Finding the pressure that gives AlMoB (Cmcm) a chosen mean nearest-neighbour distance

We want the pressure that brings the mean nearest-neighbour distance of AlMoB (Cmcm) to 2.1179 Å, to within 0.0020 Å. Calculations with PBEsol in GPAW are used to find it. Only the settings 0, 5, 10 and 15 GPa can be used for runs.

The first run, at 0 GPa, gives 2.1487 Å. The current value is too high. Since pressure usually brings the atoms closer together, the next setting has to lie on the side that corrects this, which is 5 GPa. It gives 2.1374 Å.

Drawing a straight line through the last two results, we expect the target near 13.6 GPa. We run the closest available setting, 15 GPa, and get 2.1173 Å. Since this is close enough to 2.1179 Å, within the tolerance, no further runs are needed. The search took three runs in total.

The table below lists every run described above, in the order in which it was made.

<table>
<tr><th>pressure (GPa)</th><th>mean nearest-neighbour distance (Å)</th></tr>
<tr><td>0</td><td>2.1487</td></tr>
<tr><td>5</td><td>2.1374</td></tr>
<tr><td>15</td><td>2.1173</td></tr>
</table>